Using PBE in SIESTA 5.4.2, the density of states near the Fermi level is calculated candidate by candidate until one of the 11 films with (111) faces comes within 0.06 states/eV per atom of 0.26 states/eV per atom. Earlier calculations give the mean nearest-neighbour distance for every candidate, as listed here.

| candidate | crystal structure | film | mean nearest-neighbour distance (Å) |
|---|---|---|---|
| Mg3Sc(111) | Cu3Au type | 7.8 Å | 3.1420 |
| Al(111) | fcc | 21.0 Å | 2.8479 |
| Cu(111) | – | 10 Å, Cu at the surface | 2.5220 |
| Ru(111) | fcc | 10.9 Å | 2.6311 |
| Ti2Ni(111) | – | 10 Å, Ti at the surface | 2.5034 |
| In2Pt(111) | antifluorite | 18.7 Å | 2.8109 |
| Ti4Ni3W2(111) | – | 10 Å, W at the surface | 2.4473 |
| Ti4Ni3Mo2(111) | – | 10 Å, Mo at the surface | 2.4463 |
| Ag(111) | fcc | 9.6 Å | 2.9197 |
| Ni(111) | fcc | 10.2 Å | 2.4693 |
| Ti4Ta2Ni3(111) | – | 10 Å, Ta at the surface | 2.5020 |

The choice of candidates follows a pattern seen in earlier results for films with (111) faces: a larger mean nearest-neighbour distance mostly comes with a lower density of states near the Fermi level.

The search begins with Ti4Ni3Mo2(111), which gives 1.45 states/eV per atom.

The result exceeds the target. Moving to a larger mean nearest-neighbour distance, the next candidate is Ag(111) (2.9197 Å), which gives 0.30 states/eV per atom.

That makes it the crystal sought, and the search stops after two runs.